Among 15 crystals that contain germanium, which one has a minimum direct gap of 1.097 eV to within 0.200 eV? We calculate the minimum direct gap with PBEsol in GPAW, taking one candidate at a time. Before these calculations, the structures were relaxed with a different method, r2SCAN. For every candidate we already know the mean atomic mass, as given in the following table.

```
candidate   structure  mean atomic mass (u)
Si3Ge3N8           Pm                  29.6
HfGeO4          P-4m2                  52.5
Si7Ge           P-4m2                  33.7
TiGeO4          I-4m2                  30.7
BaGeO3     P2_12_12_1                  51.6
SiGeSn2O8        Pmmm                  38.8
HfSiGeO6           P2                  41.7
LiGeBO4           I-4                  22.1
Si5Ge7             R3                  54.1
Si2GeSnO8          Pm                  31.3
Ge3Sn3N8         R-3m                  49.0
SiGe3O8          C2/m                  31.2
Si5GeN8            Pm                  23.2
Ge5SnN8          R-3m                  42.4
Sc2GeSnO7          Cm                  35.7
```

The search is guided by a trend seen in earlier results for crystals that contain germanium, namely that those with a higher mean atomic mass mostly have a smaller minimum direct gap.

The first candidate is LiGeBO4. Its minimum direct gap is 5.161 eV.

The result lies above the target, and we therefore turn to a crystal with a higher mean atomic mass: BaGeO3, whose mean atomic mass is 51.6 u. It gives 3.756 eV.

We are above the target, so a crystal with a higher mean atomic mass comes next. For Si5Ge7, with 54.1 u, the value is 0.394 eV.

If the value changed linearly with the mean atomic mass, the target would lie at about 53.6 u. Of the candidates still open, HfGeO4 (52.5 u) is the closest, and it gives 1.129 eV.

The result agrees with the target within the tolerance, so the search ends with this crystal.